The task is to determine at which biaxial strain in the (0001) plane the in-plane stress of W2SeS3 (P3m1) comes to 6.618 GPa within 0.700 GPa. Each run is a PBE+D3(BJ) calculation in GPAW 26.7.0. We are restricted to the settings -2.4, -1.2, +1.2 and +2.4 %, and no other runs can be performed.

We begin at +1.2 % and obtain 3.143 GPa. So far the value is too low. Since more stretching needs more tensile stress, the next setting should lie on the side that corrects this, and we therefore try +2.4 %, which gives 6.147 GPa. Since this is close enough to the target of 6.618 GPa, no further runs are needed.